This protocol describes a search through 12 films that contain selenium for an ionisation energy of 6.456 eV, within 0.070 eV. The candidates are calculated one by one with GPAW at the HSE06@PBE level. All structures come from a preceding relaxation carried out with r2SCAN.

The following table gives, for each candidate, the band gap as found in earlier calculations.

```
candidate          crystal structure    film  band gap (eV)
Pb4TeSe2S(001)                  C2/m  14.2 Å          1.642
Cd3SeS2(100)                    Imm2   6.3 Å          2.519
Zn3TeSeS(100)                   Imm2   8.1 Å          2.430
Cd3Te2Se(010)                   Imm2   6.7 Å          2.186
SrMgSe2(110)                  P4/mmm   8.9 Å          1.804
Pb6Te5Se(10-10)                P-3m1   3.9 Å          0.908
Mg3HgSe2S2(11-20)               P3m1   4.1 Å          3.508
Mg2SeS(100)                     Pmmn   9.4 Å          2.078
Cd3TeSe2(10-10)               P6_3mc   7.6 Å          1.758
Zn2TeSe(11-20)                  P3m1   6.3 Å          2.943
Ge2TeSe(010)                      Cm  12.1 Å          1.085
CdSeO4(100)                   Pmn2_1   9.9 Å          4.023
```

Among films that contain selenium, a larger band gap mostly goes with a higher ionisation energy, as earlier results show. We use this to choose which candidate to calculate.

1. The first candidate is CdSeO4(100). Its ionisation energy comes out as 9.229 eV.
2. Since we are above the target, we move to a smaller band gap. SrMgSe2(110), at 1.804 eV, gives 5.098 eV.
3. A straight line through the last two results puts the target at a band gap of about 2.533 eV. Of the remaining candidates, Cd3SeS2(100) (2.519 eV) comes nearest. It gives 6.409 eV.

The search is complete: this is the crystal we were after, found after three runs.